Target: a bulk modulus of 54.1 GPa, within 6.0 GPa. Candidates: 10 crystals of four elements. I calculate them one by one with PET-OMat-S, in UPET.

The mean nearest-neighbour distance of every candidate is already known from earlier calculations. I list them here.

| candidate | mean nearest-neighbour distance (Å) |
|---|---|
| Mg2Zn2SeS3 (P3m1) | 2.408 |
| Na4NiPdAs4 (C2/m) | 2.676 |
| HfTaAlC (P-3m1) | 2.384 |
| TaNbCN (P-6) | 2.113 |
| LuScGaAu (F-43m) | 3.002 |
| Al4CoNi2Rh (Fmm2) | 2.496 |
| Mg4Cd4Te5Se3 (Pm) | 2.713 |
| ZrNb2MoO8 (Pmm2) | 2.127 |
| LiLaCdP2 (Pmmm) | 2.649 |
| V3Co4MoSi4 (P-43m) | 2.359 |

For crystals of four elements, I know from earlier results that the bulk modulus is mostly lower when the mean nearest-neighbour distance is larger. I pick candidates accordingly.

HfTaAlC comes first. It gives 154.9 GPa.

The result is above the target, so the next pick has a larger mean nearest-neighbour distance. That is Mg4Cd4Te5Se3, with 2.713 Å, and it gives 37.6 GPa.

A linear estimate gives a mean nearest-neighbour distance of about 2.667 Å. Among the remaining candidates, Na4NiPdAs4 is closest with 2.676 Å. It gives 28.2 GPa.

The result for Na4NiPdAs4 moved away from the target, against the rule of thumb. So the mean nearest-neighbour distance is not all that counts. I continue. To raise the value toward the target, we move to a smaller mean nearest-neighbour distance with LiLaCdP2, whose mean nearest-neighbour distance is 2.649 Å. Its result is 57.6 GPa.

That is the crystal sought. I needed four runs to find it.